Worked exercise: screening crystals of space group Fd-3m for a given lattice parameter a

Out of 9 crystals of space group Fd-3m, the aim was to find one with a lattice parameter a of 7.82 Å, allowing 0.10 Å. Candidates were calculated one after another with revPBE in GPAW.

The table below listed the candidates with their mean atomic mass, which was known before the search began.

| candidate | mean atomic mass (u) |
|---|---|
| TiO2 | 26.6 |
| LiAl | 17.0 |
| Sn3N4 | 58.9 |
| Ge3N4 | 39.1 |
| Si3N4 | 20.0 |
| Zr3N4 | 47.1 |
| GeO2 | 34.9 |
| SnO2 | 50.2 |
| CO2 | 14.7 |

Among crystals of space group Fd-3m, earlier results showed that the lattice parameter a was mostly larger where the mean atomic mass was higher. The search followed this trend. A first run was made for GeO2, giving 8.09 Å. The last value exceeded the target, so TiO2, with its lower mean atomic mass of 26.6 u, was calculated next, giving 8.45 Å. For TiO2, the result went the wrong way despite the rule of thumb. Clearly mean atomic mass was not all that mattered, and the search continued. Being too high, the result led to the choice of LiAl, a crystal with a lower mean atomic mass of 17.0 u, which yielded 6.41 Å. A straight line through the last two results put the target at a mean atomic mass of about 23.6 u. Of the remaining candidates, Si3N4 came nearest, at 20.0 u, and gave 7.84 Å. This crystal fell within the tolerance, so the search was complete after four runs.